We look for the thickness of a film with (010) faces at which VMnAlB2 (Amm2) has a surface energy of 2.579 J/m², within 0.010 J/m², and run SevenNet-0 calculations in SevenNet to find it. The workflow accepts only 4.4, 5.8, 7.3 and 8.7 Å as settings, so the answer has to come from this list.

We start at 7.3 Å and get 2.608 J/m². Since the value is too high and one point gives no direction, we add a run at 5.8 Å, which yields 2.696 J/m². That step takes us away from the target, so we go the other way, to 8.7 Å, and obtain 2.583 J/m². This lies within the tolerance, so the search stops here after three runs.